The hunt for a set volume per atom among crystals that contain aluminium

Among 10 crystals that contain aluminium, the aim is one with a volume per atom of 13.38 Å³, give or take 0.50 Å³. The volume per atom is calculated with CHGNet 0.3.0 in the chgnet package for one candidate after another.

The mean atomic mass of every candidate is already known and is listed below.

```
candidate  structure  mean atomic mass (u)
ScAlN2        P4/mmm                  25.0
Sc2AlN3         Immm                  26.5
Gd3AlC         Pm-3m                 102.1
AlB2N3            Cc                  15.1
Ti8Al4CN3      P-3m1                  34.1
MgAl3       P6_3/mmc                  26.3
GaAlP2           R3m                  39.7
AlIn3N4          R3m                  53.4
VAl3          I4/mmm                  33.0
ZnAlGaS4         I-4                  41.5
```

Among crystals that contain aluminium, a higher mean atomic mass has mostly gone together with a larger volume per atom in earlier results, and that pattern guides the search.

The search starts with GaAlP2, which gives 20.90 Å³. Since the value is above the target, AlB2N3 follows, its mean atomic mass of 15.1 u being lower. It returns 9.17 Å³. Joining the last two results with a straight line points to a mean atomic mass of roughly 23.9 u. That makes ScAlN2, with 25.0 u, the next choice. It returns 10.16 Å³. To bring the value up, a crystal with a higher mean atomic mass is chosen: Ti8Al4CN3, at 34.1 u. It gives 13.45 Å³. That matches the target of 13.38 Å³, so this crystal is the one sought.